## Ionisation energy of B2PN (P3m1) as a function of thickness of a film with (11-20) faces

We look for the thickness of a film with (11-20) faces that brings the ionisation energy of B2PN (P3m1) to 5.64 eV (tolerance 0.03 eV), calculating with LDA in CP2K 2026.2. All calculations start from structures relaxed with PBEsol. The calculations can be run at 4.3, 5.8, 7.2 and 8.6 Å and at no other settings.

A first run at 5.8 Å yields 5.50 eV. That is too low, and one run does not show which way to go, so a second run is made at 8.6 Å. It gives 4.94 eV.

The last step went the wrong way, so the next run is at 4.3 Å, on the other side. It gives 5.64 eV. This meets the target of 5.64 eV within tolerance, and the search ends after three runs in total.